### Matching a wanted effective electron mass within a set of crystals that contain gallium

We search among 12 crystals that contain gallium for one with an effective electron mass of 0.09 mₑ. A difference of 0.01 mₑ is allowed. Each candidate is calculated in turn with GLLB-SC in GPAW. Before these calculations, all structures had been relaxed with PBEsol.

Below is the band gap of each candidate, as found in earlier calculations.

```
candidate           band gap (eV)
ScAlGa2O6 (R3)               6.89
AlGaCu2Se4 (I-4)             1.68
ScAl2GaO6 (R3)               7.74
GaAgSe2 (I-42d)              1.04
Ga3AlN4 (I-42m)              3.82
Al2GaInSe6 (Pm)              1.97
ScGaN2 (P-4m2)               3.55
MgGa2O4 (spinel)             6.10
NaGaO2 (R-3m)                6.03
Al2GaN3 (I-4m2)              5.09
GaInO3 (R-3)                 3.71
AlGa2InAs4 (P-4m2)           1.00
```

For crystals that contain gallium, earlier results link band gap and effective electron mass. Where the band gap is larger, the effective electron mass is mostly larger too. This helps us pick candidates. Our first choice is ScAlGa2O6. The calculated effective electron mass is 0.42 mₑ. Too high. We need a smaller band gap, so we take GaAgSe2 (1.04 eV). It gives 0.09 mₑ. It is within the tolerance, so the search ends with this crystal.